Selecting one of the crystals that contain cobalt by Debye temperature

Among 11 crystals that contain cobalt, I searched for one with a Debye temperature within 7.00 K of 546.67 K, calculating the candidates one at a time with MACE-MPA-0 in MACE.

The known mean atomic mass of the candidates is as follows.

```
candidate           mean atomic mass (u)
Al2CoPd6 (Cm)                      83.49
TiNb2Co7Mo3 (R3m)                  71.85
Co11Pd3 (P3m1)                     69.11
Co3Pd2PtSi3 (Amm2)                 74.33
Ti2Co3Ag (R-3m)                    63.40
CdCoSe2 (Cm)                       82.32
CoIr5Si2Ge (Pm)                   127.65
Y2Fe3CoB4 (C222)                   44.75
Co3Ni2Ru (P3m1)                    65.88
InCo2Ni (Cmmm)                     72.84
Co3Ni3CuPt (P-4m2)                 76.44
```

For crystals that contain cobalt, earlier results indicate that a higher mean atomic mass mostly goes with a smaller value of Debye temperature, and I chose the candidates with this in mind. I started with Co3Ni3CuPt, which gives 451.10 K. Too low, so I looked for a lower mean atomic mass and took Ti2Co3Ag (63.40 u). The result is 363.51 K. Against the rule of thumb, Ti2Co3Ag took the result further from the target. The mean atomic mass alone does not decide the outcome, and the search goes on. Since the result is too low, the next candidate has a lower mean atomic mass. I chose Y2Fe3CoB4 (44.75 u), which gives 550.46 K. I therefore take this crystal as the answer to the search, after three runs in total.